Calculations with PBEsol, performed in the unnamed plane-wave code, are used to locate the strain along [1-100] under uniaxial stress at which LaGaO3 (R-3c) has a minimum direct gap of 3.616 eV, within 0.020 eV. Within this study, a crystal can be computed at 0, +1.2, +2.4 and +3.6 % only.

At 0 %, the starting point, the calculation returns 3.844 eV. With the extreme setting of the first run giving too high a result, every remaining candidate lay on a single side of it. Of these, +2.4 % was tried next, and the calculation returned 3.661 eV. The step helped but fell short, so the setting is pushed on to +3.6 %, giving 3.576 eV. The target of 3.616 eV lies between the results for +2.4 % and +3.6 %, two settings that sit next to each other, and both fall outside the tolerance. The better of them is +3.6 %, with 3.576 eV. Were a setting between them available, linear interpolation indicates it would lie near +3.0 %.

Taken together, the runs described above are set out in the table that follows, in chronological order.

```
strain (%)  minimum direct gap (eV)
0                             3.844
2.4                           3.661
3.6                           3.576
```